My goal was a volume per atom of 12.229 Å³ for ScNbH2 (Pmmm), within 0.040 Å³, by adjusting the biaxial strain in the (100) plane. I did the calculations in CP2K 2026.2 at the PBE level. Of all the settings, only 0, +1.2, +2.4 and +3.6 % are open to me for runs.

I began with 0 %, which gave 11.720 Å³. The value so far was too low. Since stretching a crystal usually gives it more volume, I knew which side to go to, and the next run at +2.4 % gave 12.133 Å³. That moved toward the target, though not enough. I continued to +3.6 % and got 12.349 Å³. I ended without a setting that works. +2.4 % and +3.6 % are adjacent settings whose results bracket 12.229 Å³, yet both miss the tolerance. +2.4 % comes closest at 12.133 Å³, and interpolating linearly puts the target near +2.9 %.